**Screening crystals that contain nitrogen by effective hole mass**

The task is to find, among 13 crystals that contain nitrogen, one whose effective hole mass is 0.82 mₑ within 0.03 mₑ. The effective hole mass comes from PBEsol calculations in CP2K, run for one candidate at a time. All geometries come from an earlier relaxation with r2SCAN. Here is the band gap of each candidate, taken from earlier calculations:

| candidate | structure | band gap (eV) |
|---|---|---|
| Zr3Hf3SN6O2 | Cm | 1.255 |
| La2Lu2N3F3 | Pm | 1.084 |
| ScIn5N6 | R3 | 0.539 |
| ZnAl2SnN4 | Pm | 0.946 |
| Ga5AsP3N | Imm2 | 0.402 |
| CaTiN2 | P3m1 | 1.547 |
| Si2GeN4 | R3m | 2.534 |
| LaTiNO2 | Pmma | 0.699 |
| HfMoN2O2 | C2/m | 0.725 |
| ZrCdN2 | P3m1 | 1.237 |
| Sc5GaN6 | Amm2 | 0.697 |
| Ge3Sn3N8 | R-3m | 0.586 |
| Hf2SN2 | P-3m1 | 0.835 |

Earlier results for crystals that contain nitrogen show that those with a larger band gap mostly have a larger effective hole mass. That guides the choice of the next candidate.

Starting with ZrCdN2, the calculated effective hole mass is 0.41 mₑ. The result is below the target, so I moved to a crystal with a larger band gap, namely CaTiN2 at 1.547 eV. It gives 0.68 mₑ. That is too low, so the next pick has a larger band gap: Si2GeN4, with 2.534 eV. It gives 0.82 mₑ. That matches the target within the tolerance, so the search stops with this crystal.